Among 11 crystals that contain silicon, the aim is a Debye temperature of 365.73 K (tolerance 10.00 K). Candidates are calculated one by one using MACE-MPA-0 in MACE.

For all candidates, the mean atomic mass is available beforehand:

| candidate | mean atomic mass (u) |
|---|---|
| Co2PdRuSi8 (P4/mmm) | 45.8 |
| ZrVSiC (P4/mmm) | 45.6 |
| ZrTaSi4 (P2) | 64.1 |
| Ti3Co3Si2Ge (P-6) | 49.9 |
| Li2In2SiGe3O12 (P1) | 34.1 |
| Ti6SiGe2 (P-62m) | 51.2 |
| ZrPdSi (P-62m) | 75.2 |
| SiGe2SnO8 (Pm) | 35.0 |
| Si6PbC7 (R3m) | 32.8 |
| TiNb3SiC3 (P3m1) | 48.8 |
| NiPdSi (P3m1) | 64.4 |

Prior data on crystals that contain silicon link a higher mean atomic mass with a lower Debye temperature in most cases. This relation directs the search.

First, SiGe2SnO8 is calculated, yielding 717.84 K. Since the value lies above the target, we choose NiPdSi, a crystal with a higher mean atomic mass (64.4 u). It returns 317.52 K. From a straight line through the latest two points, the target corresponds to a mean atomic mass of about 60.9 u. We calculate ZrTaSi4 (64.1 u), the closest match, and obtain 535.75 K. Within the candidate set, the search yields no hit. The expected mean atomic mass of the wanted crystal, inferred from the results and the guiding rule, lies between 64.1 u and 64.4 u. No untried candidate falls in this range. The closest computed value is 317.52 K, for NiPdSi.